### Finding the biaxial strain in the (0001) plane that gives TiNbAlC (P-6m2) the mean nearest-neighbour distance I want

Which biaxial strain in the (0001) plane brings the mean nearest-neighbour distance of TiNbAlC (P-6m2) to 2.3170 Å, within 0.0007 Å, can be answered with optB88-vdW calculations in VASP, and that is what was done here. Runs are only possible at -1, -0.5, 0, +0.5 and +1 %, so the answer has to come from one of those settings.

At 0 %, the first result is 2.3243 Å. At this point the result is too high. We know that stretching a crystal usually moves its atoms apart, so the search moves to -0.5 %, and that run gives 2.3206 Å. A straight line through the last two runs reaches the target at about -0.99 %. The nearest available setting is -1 %, which gives 2.3168 Å. The result is within the tolerance, which ends the search after three runs.